**The longitudinal speed of sound of crystals of space group P4/mmm: a targeted search**

Among 13 crystals of space group P4/mmm, a crystal is sought whose longitudinal speed of sound equals 3.948 km/s to within 0.100 km/s. Candidates are calculated one after the other with LDA in SIESTA. The mean nearest-neighbour distance of each candidate is known from earlier calculations and is listed below.

| candidate | mean nearest-neighbour distance (Å) |
|---|---|
| CaSnTe2 | 3.13 |
| TaNbC2 | 2.21 |
| Ba2TaPO6 | 2.14 |
| GaInAs2 | 2.74 |
| TaNbSi2 | 2.53 |
| SrAgO2 | 2.22 |
| TaNbGe2 | 2.59 |
| CdHgS2 | 2.70 |
| Ba2GaSbO6 | 2.14 |
| CuIr | 2.59 |
| ZrTaC2 | 2.25 |
| NiRu | 2.54 |
| NaLiCl2 | 2.64 |

The choice is guided by earlier results for crystals of space group P4/mmm, in which those with a larger mean nearest-neighbour distance mostly have a lower longitudinal speed of sound.

The first candidate is TaNbGe2, whose longitudinal speed of sound comes out as 5.022 km/s.

With the value too high, GaInAs2 is chosen next for its larger mean nearest-neighbour distance of 2.74 Å. Its result is 4.226 km/s.

Since the value is too high, a candidate with a larger mean nearest-neighbour distance follows, namely CaSnTe2 with 3.13 Å. The calculation gives 3.879 km/s.

This crystal is therefore the one sought, and the search ends.